Which of 11 crystals of space group Pnma has a band gap of 3.9 eV, within 0.2 eV? We calculate the band gap one candidate at a time with r2SCAN in the unnamed code.

Earlier calculations already provide the formation energy for every candidate, listed here.

| candidate | formation energy (eV/atom) |
|---|---|
| PtGe | -0.47 |
| Ba2SiO4 | -3.26 |
| Ba2GeO4 | -2.72 |
| YTa3O9 | -3.30 |
| LiFeAsO4 | -1.65 |
| BiAsSe | -0.18 |
| LaLuS3 | -2.47 |
| ThO2 | -4.07 |
| Ba2SnO4 | -2.46 |
| TiSe | -1.27 |
| BiIO | -1.04 |

For crystals of space group Pnma, earlier results link a higher formation energy to a smaller band gap in most cases. Candidates are picked with this in mind. Starting with BiIO, we obtain 2.4 eV. Too low. The next choice is LiFeAsO4, whose formation energy of -1.65 eV/atom is lower, and its result is 0.7 eV. With LiFeAsO4, the result moved away from the target despite its formation energy. The formation energy is therefore not all that counts, and we continue. Since the value is below the target, we turn to YTa3O9, with a lower formation energy of -3.30 eV/atom. It returns 3.3 eV. The straight line through the last two results reaches the target at a formation energy of about -3.68 eV/atom. Next is ThO2, whose formation energy of -4.07 eV/atom is nearest, and the result is 4.0 eV. This is within the tolerance, so this crystal is the one sought.